Which of 8 gallium-doped crystals has a maximum gap near the Fermi level of 6.00 eV, within 0.20 eV? The maximum gap near the Fermi level is calculated with PBEsol in VASP 6.6.1, one candidate at a time.

Known values of the distance to the site's neighbours, from previous calculations, for all candidates:

| candidate | crystal structure | defect | mean distance to neighbours (Å) |
|---|---|---|---|
| SiCO4 | P2_1 | Ga-doped, cell of 24 atoms | 1.828 |
| Zn2Al3InO8 | Cm | Ga-doped, cell of 28 atoms | 1.913 |
| CO2 | P3_121 | Ga-doped, cell of 27 atoms | 1.804 |
| SiSnC2 | P3m1 | Ga-doped, cell of 32 atoms | 2.066 |
| Si5SnC6 | R3 | Ga-doped, cell of 48 atoms | 2.017 |
| SiGeSnN4 | Cc | Ga-doped, cell of 28 atoms | 1.879 |
| AlF3 | R-3c | Ga-doped, cell of 32 atoms | 1.884 |
| ZrGeO4 | I4_1/a | Ga-doped, cell of 24 atoms | 1.860 |

For gallium-doped crystals, earlier results link a larger distance to the site's neighbours to a smaller maximum gap near the Fermi level in most cases. Candidates are chosen with this in mind.

The calculation for Ga-doped SiGeSnN4 comes first and yields 1.67 eV.

The value is too low. The candidate Ga-doped CO2 has a smaller distance to the site's neighbours, 1.804 Å, and its result is 5.94 eV.

This crystal is the one sought, and the search stops after two runs.